The minimum direct gap is to be calculated with PBE in VASP, one crystal at a time, until one of 13 films that contain selenium is found with a value of 0.39 eV, within 0.07 eV.

For each candidate, the table lists the mean nearest-neighbour distance obtained in earlier calculations.

| candidate | crystal structure | film | mean nearest-neighbour distance (Å) |
|---|---|---|---|
| TiSnSe4(110) | Imma | 8.0 Å | 2.5417 |
| SiSe2(110) | I-42d | 10.0 Å | 2.2472 |
| Pb6Se5S(010) | C2/m | 19.7 Å | 2.9671 |
| YbTlSeS(11-20) | R3m | 8.4 Å | 2.7377 |
| Cd3HgSe2S2(010) | Cm | 8.6 Å | 2.5551 |
| Cd3Hg2Te4Se(100) | I-4m2 | 9.3 Å | 2.7683 |
| Cd3TeSeS(010) | Imm2 | 11.1 Å | 2.6307 |
| Sn2Pb3Se3S2(11-20) | R-3m | 8.6 Å | 2.7629 |
| MgCd4Se5(11-20) | R3m | 8.7 Å | 2.6071 |
| ZnCdSeS(11-20) | P3m1 | 6.2 Å | 2.3918 |
| MgZn2SeS2(11-20) | P3m1 | 7.9 Å | 2.3507 |
| Hf5Se2O8(001) | – | 13 Å, Se at the surface | 2.1315 |
| SnPb2SeS2(11-20) | P3m1 | 6.4 Å | 2.6589 |

In earlier results for films that contain selenium, those with a larger mean nearest-neighbour distance mostly had a smaller minimum direct gap. This trend is used to decide which candidate to try next.

Candidate 1 is SiSe2(110), giving 1.95 eV. Since the value is too high, the next crystal should have a larger mean nearest-neighbour distance. The choice is Cd3Hg2Te4Se(100), at 2.7683 Å, and it yields 0.88 eV. The value is too high. We move to a larger mean nearest-neighbour distance and take Pb6Se5S(010) (2.9671 Å), which gives 0.35 eV. With this the search is complete. This crystal meets the target of 0.39 eV within the tolerance.